Finding the pressure that gives ZnNiPCl (I-4m2) the wanted volume per atom

This memo describes a search for the pressure at which ZnNiPCl (I-4m2) has a volume per atom of 16.43 Å³, within 0.05 Å³. Each run is a calculation with PBE in GPAW. Only the settings 0, 1.5, 3 and 6 GPa can be used for the calculations.

We start at 1.5 GPa, which gives 16.74 Å³.

With the result too high, the choice of the next setting follows from the fact that pressure lowers the volume per atom. Running 6 GPa gives 15.97 Å³.

Drawing a straight line through the last two results gives about 3.3 GPa for the target. The closest setting that can be run is 3 GPa. It gives 16.46 Å³.

This meets the tolerance, and no further runs are needed.